Here we search for the strain along a shortest lattice vector under uniaxial stress that gives Sb2S3 (single layer) an electron affinity of 4.92 eV, within 0.01 eV, using BLYP in Quantum ESPRESSO. The structures themselves were relaxed with PBE, not with the method used for the values. Keep in mind that runs can be done at -1.6, -0.8, 0, +0.8 and +1.6 % and nowhere in between.

We start at −0.8 % and get 4.88 eV. Too low. To learn which way to move, we run a second time at −1.6 % and get 4.84 eV. A straight line through the last two runs reaches the target at about 0.00 %. The nearest available setting is 0 %, which gives 4.92 eV. The result is within the tolerance, so no more runs are needed. The search took three runs.

All runs described so far are collected in the following table in the order of calculation.

| strain (%) | electron affinity (eV) |
|---|---|
| −0.8 | 4.88 |
| −1.6 | 4.84 |
| 0 | 4.92 |